### Selecting from crystals of space group P-3m1 by minimum direct gap

Target: a minimum direct gap of 4.86 eV, within 0.10 eV. Candidates: 11 crystals of space group P-3m1. Method: HSE06@PBE in GPAW, one candidate per run. Before these calculations, all structures had been relaxed with PBE+D3(BJ).

The mean atomic mass is known for every candidate. It is listed below.

| candidate | mean atomic mass (u) |
|---|---|
| Mg4H2O5 | 16 |
| Hf3SnSe8 | 107 |
| Pd3P2S8 | 49 |
| Zr2Hf3Se10 | 101 |
| HfSnO4 | 60 |
| GeO2 | 35 |
| HfSnS4 | 71 |
| HfSnSe4 | 102 |
| AlBN2 | 16 |
| ZnCd2I6 | 117 |
| W2Se3S | 106 |

For crystals of space group P-3m1, mean atomic mass and minimum direct gap mostly move in opposite directions in earlier results. A higher mean atomic mass therefore suggests a smaller minimum direct gap. The search begins with HfSnO4, which gives 3.81 eV. Since the value is too low, we try GeO2. Its mean atomic mass of 35 u is lower. The result is 4.80 eV. This crystal matches the target of 4.86 eV. No further candidates are needed.